A target minimum direct gap among crystals that contain tin

The goal is to find, among 11 crystals that contain tin, one with a minimum direct gap of 1.345 eV to within 0.060 eV. We compute the minimum direct gap candidate by candidate, using PBEsol in GPAW. From earlier calculations we already know the volume per atom of each candidate:

| candidate | structure | volume per atom (Å³) |
|---|---|---|
| HfTiSn2O6 | Fm-3m | 12.847 |
| ZrHfSn2O6 | Fm-3m | 13.951 |
| HfSnPb2O6 | P4mm | 13.908 |
| Si3Ge2Sn | P3m1 | 23.135 |
| NbCoSn | half-Heusler | 17.037 |
| ZrSnPb2O6 | P4/mmm | 13.792 |
| Ti2SnPb3O9 | P4mm | 12.855 |
| K2SnBr6 | Fm-3m | 32.326 |
| K2SnSe3 | P-1 | 32.628 |
| Si2GeSnO8 | P2/m | 9.312 |
| ZnSn2F6 | Immm | 14.836 |

So for crystals that contain tin, earlier results say the volume per atom and the minimum direct gap mostly move in opposite directions. A larger volume per atom tends to mean a smaller minimum direct gap, and we pick on that basis. First up is HfSnPb2O6, at 2.530 eV. The result exceeds the target, and the search turns to a larger volume per atom. The choice is Si3Ge2Sn, at 23.135 Å³, which yields 0.177 eV. A linear estimate from the last two results suggests a volume per atom of roughly 18.555 Å³. The nearest remaining candidate is NbCoSn, with 17.037 Å³, and it gives 1.337 eV. Here we have it: this crystal is the one we wanted.